Problem: find the biaxial strain in the (001) plane for which the minimum direct gap of SrO2 (Cmcm) is 7.639 eV, within 0.007 eV. Method: calculations with DD-RSH-CAM, carried out in the unnamed code. These calculations use structures that had already been relaxed with r2SCAN. Only the settings -1, 0, +1 and +2 % are available for the runs, so the answer has to be one of these.

A first run is made at 0 %, and it gives 7.602 eV. The value lies below the target, but from one run we cannot tell which way to move. A run at +1 % gives 7.543 eV. From a straight line through the two latest points, the target should be near −0.6 %. At −1 %, the nearest possible setting, we get 7.636 eV. Since this value lies within the tolerance, no further run is needed.